## Finding the thickness of a hydrogen-capped film with (111) faces that sets the ionisation energy of Si (diamond)

Which thickness of a hydrogen-capped film with (111) faces brings the ionisation energy of Si (diamond) to 4.92 eV? We accept results within 0.01 eV. Each run is done with SIESTA at the LDA level. The list of possible settings is fixed: 6.3, 9.4, 12.5 and 15.7 Å. Runs at other settings are not possible.

The search begins at 12.5 Å, with a result of 4.87 eV. This is too low. One run does not show which way to go, so we try 9.4 Å next. It gives 4.92 eV. This matches 4.92 eV within the tolerance. No further runs are needed.